# Finding the share of Mg replaced by Cd at which MgZnO2 (P3m1) reaches a given density

The task is to find the share of Mg replaced by Cd at which MgZnO2 (P3m1) has a density of 4.33 g/cm³, within 0.10 g/cm³. For this, calculations are made with r2SCAN+rVV10 in the unnamed code. The choice of settings is limited, since a run can be set up only at 0, 33.3, 66.7 and 100 %.

The first run is made at 100 %, and a value of 6.33 g/cm³ is obtained. The search was started at an extreme setting, and the result came out too high. Only one direction is left open. With 33.3 %, the next run yields 5.08 g/cm³.

Since the last step was in the right direction but too short, the next run is made at 0 %, further along. It gives 4.31 g/cm³. This is within the tolerance, so the search is complete. When the results of the runs are interpolated, a setting of about 0.9 % is found for exactly 4.33 g/cm³.